# Locating a chosen band gap among crystals that contain calcium

Among 12 crystals that contain calcium, we look for one whose band gap comes to 3.58 eV, allowing 0.10 eV. The band gap is obtained with WC in GPAW 26.7.0, candidate by candidate. The crystal structures had been relaxed beforehand with PBEsol. Each candidate's mean atomic mass is known beforehand and appears in the table below.

```
candidate,structure,mean atomic mass (u)
CaPb3,Cu3Au type,165.4
Ca2NbBiO6,P4/mmm,47.8
Ca2Si2As3Br3,Cm,60.1
CaAs2O6,P-31m,31.8
Ca2PI,R-3m,59.5
CaCu5,P6/mmm,59.6
SrCaHf2O6,P4/mmm,58.1
BaCaZr2O6,P4/mmm,45.6
CaZrAl2O6,R32,28.1
CaMnPb,P4/nmm,100.7
SrCaTiMnO6,Pmmm,32.6
CaMg2As2,P-3m1,47.7
```

In the search that follows, one guide is the trend seen earlier for crystals that contain calcium: where the mean atomic mass is higher, the band gap is mostly smaller. A first calculation, for SrCaTiMnO6, yields a band gap of 0.21 eV. Since the value falls short of the target, the search moves to CaZrAl2O6, whose mean atomic mass of 28.1 u is lower. Its result is 3.71 eV. Since the value exceeds the target, the search moves to CaAs2O6, whose mean atomic mass of 31.8 u is higher. Its result is 3.55 eV. Here the target of 3.58 eV is met, and the crystal in question has been found after three runs.